At which pressure does the Debye temperature of Li2S (antifluorite) come to 628.95 K, within 4.00 K? Calculations with PBEsol in VASP are used to answer this. Runs are possible at 0, 5, 10, 15 and 20 GPa only, so the answer has to be one of these settings.

At 0 GPa, the first run yields 593.50 K.

With the first setting already at the limit of the range and its result too low, every remaining candidate lies on one side. Next in line is 10 GPa, with a result of 647.52 K.

According to a straight line through the two latest runs, the target should be met near 6.6 GPa. The nearest setting, 5 GPa, gives 627.07 K.

This is within the tolerance, and the search ends after three runs.